Sought is the share of Hf replaced by Mn at which HfNb2 (P-3m1) has a lattice parameter a of 4.734 Å (within 0.003 Å). Calculations with PET-MAD-S 1.6 in UPET 0.3.1 are used for this. Runs can be performed at the following settings only: 0, 8.33, 16.67 and 25 %.

First, 16.67 % is tried. This gives 4.706 Å. Too low a value is found, but one run does not show the direction. A second run at 8.33 % gives 4.734 Å. This result is accepted, as it falls within the tolerance of the target. The search required two runs.